## Finding the pressure that gives InBPN (P3m1) a chosen volume per atom

At what pressure does the volume per atom of InBPN (P3m1) come to 13.68 Å³, give or take 0.06 Å³? This search answers the question with PET-OMat-S calculations run in UPET. Runs are available at 0, 4, 8 and 12 GPa and at no other settings.

At 0 GPa, the starting point, the calculation yields 14.12 Å³. The value obtained so far is too high. Since pressure lowers the volume per atom, the next run uses 4 GPa, which gives 13.68 Å³. That is within the tolerance, and the search stops here, after two runs in total.